Calculations with PBEsol in VASP were run for Ca3Zn4As4 (Immm) to find the pressure giving a mean nearest-neighbour distance of 2.625 Å, within 0.005 Å. The available settings were 0, 2.5, 5 and 10 GPa, and no runs were made at other values.

The search began with a run at 0 GPa and a result of 2.654 Å.

The next setting followed from physics: pressure usually brings the atoms closer together. As the value was too high, we ran 2.5 GPa, which gave 2.626 Å.

This was close enough to the target, and we stopped the search at that point.